Search for the pressure that brings the minimum optical phonon frequency of MgZnSe2 (R-3m) to 46 cm⁻¹, within 1 cm⁻¹. The values are calculated with PBE in GPAW 26.7.0. The set of possible settings is fixed. It consists of 0, 0.5, 1 and 1.5 GPa.

A first calculation at 0 GPa yields 41 cm⁻¹. A value that is too low at an end setting leaves one direction open. The search takes that direction. 1 GPa gives 50 cm⁻¹. A straight line through the last two runs reaches the target at about 0.56 GPa. The nearest available setting is 0.5 GPa. It gives 46 cm⁻¹. That meets the tolerance, and the search stops after three runs.